Finding a crystal with a target band gap among sheets that contain lead

We look for a band gap of 0.547 eV, within 0.100 eV, among 8 sheets that contain lead, calculating one candidate at a time with PBE+D3(BJ) in VASP 6.6.1.

From earlier calculations we already know the mean nearest-neighbour distance for each candidate:

| candidate | form | mean nearest-neighbour distance (Å) |
|---|---|---|
| CdPbTe2 | 2 layers | 2.897 |
| HgPbTeSe | single layer | 2.811 |
| CdPb3O4 | single layer | 2.307 |
| PbIBr | single layer | 3.121 |
| SrPbI2Br2 | single layer | 3.118 |
| MgPbO2 | single layer | 2.096 |
| SiPbN2 | 3 layers | 1.889 |
| Sn3PbO4 | 3 layers | 2.242 |

Among sheets that contain lead, a larger mean nearest-neighbour distance mostly goes with a larger band gap, according to earlier results. This helps us choose.

The calculation for PbIBr, the first candidate, gives 2.759 eV. Too high. We pick a crystal with a smaller mean nearest-neighbour distance, Sn3PbO4 (2.242 Å), and get 0.496 eV. This is the crystal we were looking for.